Searching crystals of space group P-3m1 that contain bromine for a given minimum direct gap

The target is a minimum direct gap of 2.22 eV, with a tolerance of 0.06 eV, among 10 crystals of space group P-3m1 that contain bromine. Each candidate is calculated separately with PBE in VASP. Earlier calculations give the mean nearest-neighbour distance for every candidate, listed below.

```
candidate,mean nearest-neighbour distance (Å)
KInBr2,3.3588
RbAgBr2,3.0934
MgPb2Br6,2.9189
Na3I2Br,3.1553
Ba2MgBr6,3.0355
Cs3BrCl2,3.6546
Rb3I2Br,3.6414
KAgBr2,3.0486
MgZn2Br6,2.3051
K3I2Br,3.4898
```

The choice follows a trend seen in earlier results for crystals of space group P-3m1 that contain bromine: those with a larger mean nearest-neighbour distance mostly have a larger minimum direct gap as well.

Starting with KInBr2, the calculated minimum direct gap is 2.74 eV. The last result lies above the target. Going to a smaller mean nearest-neighbour distance, the choice is RbAgBr2 with 3.0934 Å, giving 2.26 eV. This is close enough to 2.22 eV, and the search ends here after two runs.